# Na2CO3 (P6_3/mmc): setting the lattice parameter a with the share of Na replaced by Li

At what share of Na replaced by Li does the lattice parameter a of Na2CO3 (P6_3/mmc) come to 5.150 Å, within 0.020 Å? Calculations with SevenNet-l3i5+D3(BJ) in SevenNet answer this. The available settings are limited to 0, 25, 50, 75 and 100 %.

We start at 75 % and get 4.981 Å. Too low so far. To see which way the value moves, we make a second run at 50 %, which gives 5.100 Å. The step was in the right direction, so we keep going and run at 25 %. The result is 5.182 Å. The target of 5.150 Å sits between the results for 25 % and 50 %, two neighbouring settings, but neither comes within the tolerance. The search therefore ends with no setting found. The closer result belongs to 25 % at 5.182 Å, and a straight line between the two gives about 35 % as the point where the target would be met.